Selecting from point defects in crystals that contain lanthanum by defect formation energy

The task: find which of 12 point defects in crystals that contain lanthanum reaches a defect formation energy of 5.0 eV, within 0.6 eV, calculating one candidate at a time with SevenNet-l3i5 in SevenNet. For each candidate, the outward shift of the neighbours is known from earlier calculations:

\begin{tabular}{lrrr}
\hline
candidate & crystal structure & defect & mean outward shift of neighbours (Å) \\
\hline
La2CuO4 & Cmce & La vacancy, cell of 27 atoms & 0.275 \\
LaMg2Te3F & P-6m2 & F vacancy, +1.6\% biaxial strain in the (0001) plane, cell of 27 atoms & 0.159 \\
La3Al11 & Immm & La vacancy (site 2 of 2), cell of 27 atoms & -0.035 \\
LaYAl2O6 & R32 & La-on-Y antisite, cell of 40 atoms & 0.103 \\
NaSr2LaTi4O12 & P-42m & Ti vacancy, cell of 39 atoms & 0.107 \\
LaOF & R-3m & La vacancy, cell of 23 atoms & 0.249 \\
LaYCu2Sb4 & P4mm & La vacancy, cell of 31 atoms & -0.065 \\
La2Lu2Y2O9 & P3m1 & Lu-on-Y antisite (site 1 of 2), cell of 45 atoms & -0.065 \\
LaRhSi3 & I4mm & La vacancy, cell of 24 atoms & -0.011 \\
La3Al2GaO9 & P-3m1 & Al vacancy, cell of 44 atoms & 0.101 \\
La2Ti2SiO9 & C2/m & Si-on-Ti antisite (site 1 of 2), cell of 28 atoms & -0.147 \\
KLaTi2O6 & Amm2 & O vacancy (site 1 of 4), cell of 29 atoms & 0.139 \\
\hline
\end{tabular}

In earlier results for point defects in crystals that contain lanthanum, outward shift of the neighbours and defect formation energy mostly rise together, a larger outward shift of the neighbours coming with a higher defect formation energy. The next candidate is chosen accordingly.

For the La-on-Y antisite in LaYAl2O6, the first candidate, the defect formation energy is -0.2 eV. That is too low, so a crystal with a larger outward shift of the neighbours comes next: the La vacancy in LaOF, with 0.249 Å. It gives 13.9 eV. Through the last two results, a straight line meets the target near an outward shift of the neighbours of 0.157 Å. The F vacancy in LaMg2Te3F, with 0.159 Å, is closest of those left and gives 4.9 eV. Being close enough to 5.0 eV, this crystal ends the search.